### Searching crystals that contain sulfur for a given formation energy

Which of 10 crystals that contain sulfur has a formation energy of -0.711 eV/atom, within 0.040 eV/atom? The formation energy is calculated with BLYP+D3 in SIESTA, one candidate at a time.

Values of mean nearest-neighbour distance, known from earlier calculations, are as follows for each candidate.

```
candidate     structure  mean nearest-neighbour distance (Å)
Mg3ZnSO3           Amm2                               2.1875
Mg3ZnS4            Cmmm                               2.6072
GaIn3Se2S2          R3m                               2.6079
MgHg5S6            P3m1                               2.5450
Zn6Cd2TeSeS6         Pm                               2.4104
MgZn5S6            P3m1                               2.3635
MgCd5S6            P3m1                               2.5296
AlInCu2S4           I-4                               2.3304
Mg3ZnS2O2          Cmmm                               2.2748
Cd12TeSeS10          P1                               2.5685
```

Earlier results for crystals that contain sulfur show that those with a larger mean nearest-neighbour distance mostly have a higher formation energy. This guides the choice of candidates. We start with Mg3ZnS2O2, which gives -1.808 eV/atom. Since the value falls short of the target, we turn to a crystal with a larger mean nearest-neighbour distance, Mg3ZnS4 (2.6072 Å). Its result is -1.530 eV/atom. The last value is too low. Choosing a larger mean nearest-neighbour distance leads to GaIn3Se2S2, with a mean nearest-neighbour distance of 2.6079 Å, which gives -0.706 eV/atom. With a result this close to -0.711 eV/atom, this crystal is the one looked for, and the search is complete.